# Li4AlGa3O8 (P1): setting the volume per atom through the choice of biaxial strain in the (001) plane

To find the biaxial strain in the (001) plane at which Li4AlGa3O8 (P1) has a volume per atom of 10.418 Å³ (within 0.030 Å³), I ran a series of r2SCAN calculations in VASP 6.6.1. The available settings are limited to -2.4, -1.2, 0, +1.2 and +2.4 %, so the answer has to be taken from among these.

At 0 %, the calculation gives 10.579 Å³.

At this point the result is too high. It is known that stretching a crystal usually gives it more volume, so the search moves to −2.4 %. This gives 10.304 Å³.

Linearly, the target would be reached at about −1.4 %. The nearest setting available is −1.2 %, and it yields 10.436 Å³.

The result is within the tolerance, which ends the search after three runs.